# Data for crystals of four elements: locating a given minimum direct gap

Calculations with HSE06 in VASP 6.6.1 are used to find, among 8 crystals of four elements, one whose minimum direct gap is 1.1 eV within 0.1 eV. Candidates are taken one at a time. The geometries were taken from an earlier relaxation with r2SCAN. Each candidate is listed below together with its mean atomic mass, which is already known.

| candidate | structure | mean atomic mass (u) |
|---|---|---|
| GaIn4BN6 | Cm | 51.99 |
| K2LiVS4 | Fddd | 33.04 |
| Li2HfTeO6 | R3 | 41.60 |
| ZnCd3Te2Se2 | P3m1 | 101.97 |
| LiCu2SbS4 | I-42m | 48.00 |
| Si2GeSnO8 | Immm | 31.29 |
| MgCdSnO3 | Pmm2 | 50.57 |
| BeCd5Te4Se2 | P3m1 | 103.28 |

Previous work on crystals of four elements shows that a higher mean atomic mass usually goes with a smaller minimum direct gap. Within crystals of four elements, this serves as a guide when choosing which candidate to calculate.

1. First, GaIn4BN6 is calculated, giving a minimum direct gap of 1.7 eV.
2. Since the result exceeds the target, ZnCd3Te2Se2 is chosen next for its higher mean atomic mass of 101.97 u. Its value is 1.1 eV.

This crystal matches the target within the tolerance and is the one sought.